# Finding the biaxial strain in the (0001) plane at which WMoTe2S2 (P3m1) reaches a target density

In this protocol the biaxial strain in the (0001) plane is varied until the density of WMoTe2S2 (P3m1), calculated with PET-OMAD-S+D3(BJ) in UPET 0.3.1, matches 8.670 g/cm³ within 0.020 g/cm³. Runs are available at -3, -2, -1 and 0 % and at no other setting.

The first run, at 0 %, gives 8.555 g/cm³.
As the current result is too low and stretching a crystal usually lowers its density, the search continues on the side this indicates, with -1 %. That run gives 8.677 g/cm³.
The run at -1 % gives 8.677 g/cm³, which is within the tolerance, so the search is complete after two runs.
An interpolation between the calculated points indicates that the value would equal 8.670 g/cm³ at roughly -0.94 %.